Calculations with PBE+D3 in GPAW 26.7.0 are used to determine the strain along [001] under uniaxial stress at which BaLiGaP2 (I-4m2) attains a band gap of 0.42 eV, to within 0.02 eV. At our disposal are runs at the settings -2, -1, 0, +1 and +2 % and at no others, and it is within this set that the answer has to be found.

We begin at 0 %, where the calculation gives 0.52 eV.

This is too high, and since a single run does not show which way to go, a second run is made at -1 %. It gives 0.43 eV.

That is close enough to 0.42 eV, so no further run is needed.